We look for the biaxial strain in the (010) plane at which NaIO2F2 (Cmcm) has a density of 3.84 g/cm³, within 0.01 g/cm³. The runs use PBEsol in VASP 6.6.1. Calculations exist for -1.2, 0, +1.2 and +2.4 % and for no other settings.

We start at 0 %. The result is 3.91 g/cm³.

The value so far is too high. Since stretching a crystal usually lowers its density, the next setting is +1.2 %. It gives 3.83 g/cm³.

The result meets the tolerance. We stop here.